At which biaxial strain in the (111) plane does the volume per atom of Cu3Pt (Cu3Au type) reach 12.55 Å³, within 0.02 Å³? Calculations with PBEsol in the unnamed code can answer this. Runs were possible at a fixed set of settings only. These were -0.75, 0, +0.75 and +1.5 %.

We start at 0 %. The result is 12.33 Å³. The current value is too low. Here the physics helps, since stretching a crystal usually gives it more volume. The next setting is therefore +0.75 %. It gives 12.43 Å³.

Fitting a straight line to the last two runs gives about +1.65 %. So the next run is at +1.5 %. It gives 12.54 Å³. The value is within the tolerance. No further runs are needed.